Which of these 11 crystals of space group R-3m reaches a band gap of 0.31 eV, to within 0.07 eV? To find out, we run LDA calculations in SIESTA, one crystal after another. Structure relaxation was done in an earlier step, using PBEsol.

Each candidate's mean atomic mass is available from the outset and is listed below.

```
candidate  mean atomic mass (u)
ScGaN2                       36
Ca3Zn2O5                     33
ScAlN2                       25
GaInN2                       53
ScInN2                       47
WMoB4                        54
CoAg                         83
Nb2AlN                       57
Sc2AlInN4                    36
Co2PF                        42
Ti8C5                        34
```

Previous results for crystals of space group R-3m show band gap mostly decreasing as mean atomic mass increases, so the candidates are chosen with that in mind.

First up is Ca3Zn2O5. The calculation gives a band gap of 3.10 eV. The result is above the target. Next is CoAg, whose mean atomic mass is higher at 83 u, and it comes out at 0.00 eV. Too low, so we pick a candidate with a lower mean atomic mass. Nb2AlN has 57 u and gives 0.00 eV. That is too low, so we move to a crystal with a lower mean atomic mass: GaInN2, at 53 u. It gives 0.33 eV. The result lies within the tolerance, which makes this crystal the answer.